Using PBE+D3(BJ) in the unnamed plane-wave code, the band gap is calculated candidate by candidate until one of the 12 crystals of three elements comes within 0.060 eV of 0.253 eV.

From earlier calculations, the candidates have the following values of the formation energy.

| candidate | structure | formation energy (eV/atom) |
|---|---|---|
| ZnSn3O4 | Pmm2 | -1.2383 |
| Ti2SeS3 | P3m1 | -1.3563 |
| W4Se3S5 | P3m1 | -0.8008 |
| ZnSnF6 | Pm | -2.2723 |
| ScInTe3 | P3m1 | -0.5125 |
| Bi4Te3S3 | R3m | -0.3696 |
| AlB5P6 | P-6m2 | 0.3540 |
| Mo2Te3Se | P3m1 | -0.3514 |
| TaAsBr8 | P2/m | -0.8495 |
| Bi4Te3S3 | C2/m | -0.3318 |
| Y2SeS2 | P-3m1 | -1.6521 |
| AuBiH4 | Cmmm | 0.4470 |

Among crystals of three elements, a higher formation energy has mostly gone with a smaller band gap in earlier results, and the search uses this as a guide. For W4Se3S5, the first candidate, the result is 0.685 eV. The result exceeds the target. Moving to a higher formation energy, the next candidate is Bi4Te3S3 (C2/m) (-0.3318 eV/atom), which gives 0.181 eV. A straight line through the last two results puts the target at a formation energy of about -0.3988 eV/atom. Of the remaining candidates, Bi4Te3S3 (R3m) comes nearest (-0.3696 eV/atom), and it gives 0.300 eV. This is the crystal that was looked for, so the search ends here.